For ZnBe3Se3S (R3m), I searched for the share of Se replaced by Te that brings the mean nearest-neighbour distance to 2.2765 Å ± 0.0050 Å. All runs used r2SCAN+rVV10 in the unnamed code. Only the settings 0, 33.3, 66.7 and 100 % are open to me for calculations.

At 100 %, the first result was 2.3067 Å. I started at the end of the available range and got a value that was too high. That leaves only the settings on one side, and I continued with 33.3 %, which gave 2.2412 Å. The linear estimate from the two latest runs is 69 %. Taking the nearest setting, 66.7 %, I obtained 2.2747 Å. The result lies within the tolerance of the target, so no further runs are needed.